At what biaxial strain in the (001) plane does InCu7O4 (C2/m) reach a band gap of 1.11 eV, within 0.01 eV? I worked it out with HSE06+D3(BJ) calculations in VASP. For the structures I used r2SCAN relaxations done in advance, with a different method from the one used here. Runs are only possible at -3, -2, -1 and 0 %, so I'll stick to those.

First I tried -2 %. That gives 1.07 eV. That is too low, and one run doesn't tell me which way to go, so I made a second run at 0 %. It gives 1.17 eV. A straight line through the last two runs reaches the target at about -1.2 %. The nearest setting I can use is -1 %, which gives 1.11 eV. That meets the target: at -1 % I get 1.11 eV, after three runs in total.